**A target formation energy among crystals of space group P-62m that contain tellurium**

Here we search 11 crystals of space group P-62m that contain tellurium for one whose formation energy comes to −0.811 eV/atom within 0.050 eV/atom. Calculations with PBE in VASP are run for one candidate at a time.

Earlier calculations already give the mean nearest-neighbour distance of each candidate, as listed in the following table.

| candidate | mean nearest-neighbour distance (Å) |
|---|---|
| Ti3P2Te3 | 2.726 |
| In3CuTe2S3 | 2.458 |
| Zr6NiTe2 | 2.826 |
| Li4Te6CO | 2.388 |
| Lu3CuTe2S3 | 2.482 |
| Ag4Te6CO | 2.415 |
| K5AgTe3 | 3.177 |
| Mg6Te3Se2S | 2.791 |
| Sc3CuTe2S3 | 2.423 |
| Zn5TeC2 | 2.115 |
| K5NaTe3 | 3.294 |

Earlier results for crystals of space group P-62m that contain tellurium show that those with a larger mean nearest-neighbour distance mostly have a lower formation energy. We used this to guide our choice of candidates.

Our first choice is In3CuTe2S3, with a calculated formation energy of −0.196 eV/atom. We need to bring the value down, so the next crystal should have a larger mean nearest-neighbour distance. We pick Zr6NiTe2 (2.826 Å) and get −0.594 eV/atom. That is too high. The next candidate should have a larger mean nearest-neighbour distance, so we choose K5AgTe3, with 3.177 Å, and obtain −0.798 eV/atom. So this is the crystal that was sought, and the search ends at this point.